Goal: a formation energy of -1.8930 eV/atom ± 0.0800 eV/atom among 11 crystals that contain gallium. Candidates are calculated one by one (r2SCAN, the unnamed code). The table lists the mean nearest-neighbour distance of every candidate, as known from earlier calculations.

| candidate | structure | mean nearest-neighbour distance (Å) |
|---|---|---|
| Sc2GaCo | P4/mmm | 2.79 |
| Mg2GaAgS4 | I-42m | 2.36 |
| Zn4GaNi5 | P4/m | 2.46 |
| Y2GaInO6 | P-6m2 | 2.06 |
| GaAs | zinc blende | 2.45 |
| AlGaCu2O4 | P2/c | 1.88 |
| SrGa2Au3 | P6/mmm | 2.78 |
| GaCd2AgS4 | I-42m | 2.39 |
| GaNi7P2 | I4/mmm | 2.27 |
| AlGa3Bi3N | Pmm2 | 2.48 |
| GaRe3 | Pm-3n | 2.52 |

Earlier results for crystals that contain gallium show that those with a larger mean nearest-neighbour distance mostly have a higher formation energy. This guides the choice. The first candidate is AlGa3Bi3N, with a formation energy of 0.1086 eV/atom. To come down, the search turns to a smaller mean nearest-neighbour distance: AlGaCu2O4 (mean nearest-neighbour distance 1.88 Å) yields -1.8932 eV/atom. This crystal is therefore the answer, found after two runs.